At what pressure does the mean nearest-neighbour distance of HfTiMo2 (P2/m) reach 2.7135 Å, to within 0.0010 Å? We answer this with calculations using PBE in CP2K 2026.2. The runs are restricted to 0, 1.5, 3, 4.5 and 6 GPa, and no other settings can be used.

We start at 0 GPa, which gives 2.7212 Å. At this stage the value is too high. We know that pressure usually brings the atoms closer together, so we move to 1.5 GPa and obtain 2.7139 Å. The target of 2.7135 Å is met within the tolerance, and the search ends here.